Our candidates are 9 crystals that contain gallium. The goal is a band gap of 0.8 eV, within 0.1 eV. Each calculation uses PBEsol in Quantum ESPRESSO and covers one crystal. We did not relax the structures with the same method. That step was done with PBE.

Here is the mean atomic mass of each candidate. These values are already known.

```
candidate    structure  mean atomic mass (u)
AlGaF6             R-3                 26.34
GaAlSb2          P-4m2                 85.06
Al2Ga3InP6          Pm                 46.98
Al2GaInO6           Cm                 33.45
Ga3AlN4           P3m1                 36.52
YAl4GaN6            Cm                 29.22
Al2Ga4As3P3       P3m1                 54.21
YSc3Ga2N6         Pmm2                 37.27
AlGaAsN         P222_1                 46.41
```

Among crystals that contain gallium, a higher mean atomic mass mostly goes with a smaller band gap, according to earlier results. That helps us pick the next candidate.

1. The first candidate is Al2Ga3InP6. Its band gap comes out as 1.4 eV.
2. This is too high, so we go to a crystal with a higher mean atomic mass. That is Al2Ga4As3P3, with 54.21 u. Its result is 0.7 eV.

It meets the target within the tolerance. We have found our crystal.